Finding the biaxial strain in the (001) plane that gives a target maximum zone-centre phonon frequency without LO shift for MgH2 (Pbcn)

Question: at what biaxial strain in the (001) plane does the maximum zone-centre phonon frequency without LO shift of MgH2 (Pbcn) reach 1434 cm⁻¹, within 4 cm⁻¹? I answered this with PBE calculations in VASP 6.6.1. There are no runs outside -2, -1, 0, +1 and +2 %, so intermediate settings cannot be checked.

The initial calculation at 0 % gives 1457 cm⁻¹.

Too high. With a single point the direction is unknown, so a second run at −1 %: 1478 cm⁻¹.

From a linear estimate the target lies at about +1.1 %, so next is +1 %, the closest available. It gives 1435 cm⁻¹.

That is close enough to 1434 cm⁻¹ to be within the tolerance, so no further runs are needed.